## A target volume per atom among crystals that contain vanadium

The question is which of 14 crystals that contain vanadium reaches a volume per atom of 8.573 Å³, to within 0.200 Å³. Each candidate is calculated in turn using HISS in the unnamed code. The candidates and their known mean atomic masses are listed in the table.

| candidate | structure | mean atomic mass (u) |
|---|---|---|
| VMo2 | I4/mmm | 81 |
| Nb2V | I4/mmm | 79 |
| VC | rock salt | 31 |
| VSi2 | Fddd | 36 |
| V12AlSn3 | Fm-3 | 62 |
| ZrTiV2O8 | P1 | 31 |
| ZrVO4 | Pc | 34 |
| Ta2V | I4/mmm | 138 |
| V2WO6 | P4_2/mnm | 42 |
| Ta3VC4 | Pm-3m | 80 |
| V3Co | Pm-3n | 53 |
| NbVO4 | Pmn2_1 | 35 |
| TiV2N | P4/nmm | 41 |
| LuScV2O8 | I-4m2 | 37 |

Earlier results for crystals that contain vanadium show that those with a higher mean atomic mass mostly have a larger volume per atom. This was used to guide the choice of the next candidate.

The first candidate is TiV2N, and its volume per atom comes out as 11.322 Å³. Because this is too high, we move to a lower mean atomic mass and calculate VC, whose mean atomic mass is 31 u. This gives 8.530 Å³. This is within the tolerance, and the search ended after two runs with this crystal.